The shear strain between [0001] and [1-100] is sought at which GaAs (wurtzite) has a band gap of 1.11 eV within 0.01 eV. Each run is a TPSSh calculation in VASP 6.6.1. All calculations use structures relaxed earlier with HSE06. Calculations are available only at 0, +1.8, +3.6 and +5.4 %.

At 0 %, the first result is 1.18 eV. The first run used an extreme setting and gave a value that is too high, which leaves settings on one side only. The next is +3.6 %, giving 1.11 eV. The result is within the tolerance, so the search stops here, after two runs.